Which of 13 crystals that contain oxygen has an elastic constant C33 of 170.5 GPa, within 7.0 GPa? We calculate the elastic constant C33 with SevenNet-0 in SevenNet, one candidate at a time. From earlier calculations, the volume per atom of each candidate is known:

| candidate | volume per atom (Å³) |
|---|---|
| Na2Sn2O3 (R-3m) | 18.57 |
| LaTaSn2O6 (R-3) | 15.90 |
| Mg2ZnCuO4 (P-6m2) | 11.44 |
| Ca4HfO6 (R-3c) | 14.01 |
| Ca3SeO2 (P-3m1) | 17.85 |
| MgNiO2 (P3m1) | 9.50 |
| GdScO3 (P3m1) | 12.98 |
| MgZn2Cd3O6 (P3m1) | 14.60 |
| ZnSnO2 (P3m1) | 16.17 |
| Ca2AuBrO2 (R-3m) | 20.69 |
| MoO3 (P4/nmm) | 14.83 |
| Sc2SeO2 (I4/mmm) | 14.98 |
| La2TiPbO6 (R-3) | 15.39 |

Among crystals that contain oxygen, earlier results link volume per atom and elastic constant C33: those with a larger volume per atom mostly have a lower elastic constant C33. This helps us pick.

1. We calculate MoO3 first. It gives 51.8 GPa.
2. Below the target. Next candidate: MgNiO2, with a smaller volume per atom of 9.50 Å³. Result: 250.0 GPa.
3. A straight line through the last two results puts the target at a volume per atom of about 11.64 Å³. Of the remaining candidates, Mg2ZnCuO4 comes nearest (11.44 Å³). It gives 218.8 GPa.
4. From a straight line through the two most recent points, a volume per atom of about 14.44 Å³ is expected to meet the target. Among those left, MgZn2Cd3O6 (14.60 Å³) is nearest, and its result is 166.7 GPa.

The result is within the tolerance of the target. We have found the crystal.